For YCr5Fe7 (Imm2), the goal is a net spin moment per atom of 0.549 μB within 0.005 μB, and PBEsol calculations in Quantum ESPRESSO are used to find the biaxial strain in the (001) plane that achieves it. Because the runs could be performed only at -2, -1, 0, +1 and +2 %, the search for the wanted value is restricted to these settings.

The first run, at +2 %, gives 0.605 μB. With the first run at a limit of the range and its value too high, the search could move in one direction only. It turned next to +1 %, and the result was 0.575 μB.

Drawing a straight line through the last two results places the target near +0.1 %. The run at 0 %, the nearest possible setting, gives 0.547 μB. The result falls within the tolerance, which ends the search after three runs.

Taken together, the runs form the sequence shown in the table below, from first to last.

```
strain (%)  net moment per atom (μB)
2                              0.605
1                              0.575
0                              0.547
```